This search looks through 13 crystals of three elements for a band gap of 1.5 eV, within 0.1 eV. I ran r2SCAN+D3(BJ) calculations in VASP for one candidate after another. Structural relaxation was done separately, with PBE, before these runs.

The table below lists the mean atomic mass of each candidate, which was already known.

<table>
<tr><th>candidate</th><th>structure</th><th>mean atomic mass (u)</th></tr>
<tr><td>LiCdAg2</td><td>Heusler</td><td>83.77</td></tr>
<tr><td>GaAlSb2</td><td>P-4m2</td><td>85.06</td></tr>
<tr><td>Al4AsP3</td><td>R3m</td><td>34.47</td></tr>
<tr><td>AlInSe3</td><td>R3c</td><td>75.74</td></tr>
<tr><td>MgZn5O6</td><td>Cm</td><td>37.27</td></tr>
<tr><td>In2SbAs</td><td>Pmm2</td><td>106.58</td></tr>
<tr><td>AlInO3</td><td>R3c</td><td>37.96</td></tr>
<tr><td>CuAgF2</td><td>P4/mmm</td><td>52.35</td></tr>
<tr><td>In2SbP3</td><td>P-6m2</td><td>74.05</td></tr>
<tr><td>Cd6HgTe7</td><td>R3m</td><td>126.30</td></tr>
<tr><td>Al3InN4</td><td>Pm-3m</td><td>31.47</td></tr>
<tr><td>Li2ClF</td><td>P4/mmm</td><td>17.08</td></tr>
<tr><td>GeSnO4</td><td>P2</td><td>42.56</td></tr>
</table>

Earlier results for crystals of three elements link the two properties: a higher mean atomic mass mostly means a smaller band gap. I pick the candidate accordingly.

I started with AlInSe3 and obtained 0.6 eV.

Since the value falls short of the target, I took CuAgF2, whose mean atomic mass is lower at 52.35 u. The result was 0.0 eV.

For CuAgF2 the value moved the wrong way, so the mean atomic mass is only a rough guide. The search continued. To bring the value up, I picked Al4AsP3, with a lower mean atomic mass (34.47 u), and got 1.7 eV.

Linear estimate: mean atomic mass of about 36.57 u. Nearest remaining candidate: MgZn5O6, 37.27 u. Result: 1.5 eV.

This is the crystal the search was meant to find, and no further candidates need checking.